Among 10 crystals of space group P-4m2 that contain bismuth, we look for a mean nearest-neighbour distance of 3.5276 Å with a tolerance of 0.0080 Å. The mean nearest-neighbour distance of each candidate is calculated with PBE in VASP, one at a time. We already know the mean atomic mass of each candidate. These values are listed here.

| candidate | mean atomic mass (u) |
|---|---|
| Ga4BiSb3 | 106.64 |
| Al4BiSb3 | 85.27 |
| In6BiSb5 | 125.56 |
| Fe2CuAuBi2 | 131.69 |
| TaBiO4 | 75.65 |
| AlInBi2 | 139.94 |
| Ga6BiSb5 | 103.01 |
| Ba3Ca2Bi3 | 139.89 |
| DyLuPt2Bi2 | 190.93 |
| In4BiSb3 | 129.19 |

To decide which candidate to try, we use what is known about crystals of space group P-4m2 that contain bismuth. Earlier results show that those with a higher mean atomic mass mostly have a larger mean nearest-neighbour distance. Candidate 1 is Al4BiSb3, with a calculated mean nearest-neighbour distance of 2.7130 Å. This is too low, so the next candidate should have a higher mean atomic mass. We take Ba3Ca2Bi3, whose mean atomic mass is 139.89 u. It gives 3.5330 Å. This matches the target of 3.5276 Å within the tolerance, so this crystal is the one we are looking for.